This search goes through 9 crystals that contain selenium looking for a minimum direct gap of 1.047 eV (tolerance 0.020 eV). Each candidate is calculated on its own, using revPBE+D3 in SIESTA. Below is the formation energy per candidate, as found in earlier calculations.

| candidate | structure | formation energy (eV/atom) |
|---|---|---|
| Cd3SeS2 | Imm2 | -0.6973 |
| Mg6Te2SeS3 | P31m | -1.2829 |
| Mg3Cd4HgSe8 | Pm | -0.8078 |
| MgZn2Te2Se | P3m1 | -0.5585 |
| MgCd2Te2Se | P3m1 | -0.5925 |
| Zn3TeSeS | P3m1 | -0.6040 |
| Bi2Sb2Se3S3 | R3m | -0.3927 |
| GaSe | P-6m2 | -0.6504 |
| Zn6Te2SeS3 | P31m | -0.6628 |

Earlier results for crystals that contain selenium show that those with a higher formation energy mostly have a smaller minimum direct gap, which helps pick the next candidate.

We started with GaSe. Its minimum direct gap comes out at 0.593 eV. Below target. Next is Cd3SeS2, with a lower formation energy (-0.6973 eV/atom). Result: 1.137 eV. The last result is above the target, so the search moves to a higher formation energy. Zn6Te2SeS3, with -0.6628 eV/atom, gives 1.050 eV. That settles it: this is the crystal we were looking for.